Calculations with G0W0@PBEsol in VASP 6.6.1 determine the biaxial strain in the (111) plane at which the minimum direct gap of AlAs (zinc blende) comes to 2.43 eV, within 0.03 eV. The crystal structures were relaxed beforehand with PBEsol. The accessible settings are limited to -2, -1, 0, +1 and +2 %.

A first run at 0 % yields 2.90 eV. Too high, with no direction known from one run. A second run at +1 % gives 2.68 eV.

A straight line through the last two runs reaches the target at about +2.1 %. The nearest available setting, +2 %, gives 2.45 eV. The result is within the tolerance, so the search stops here, after three runs.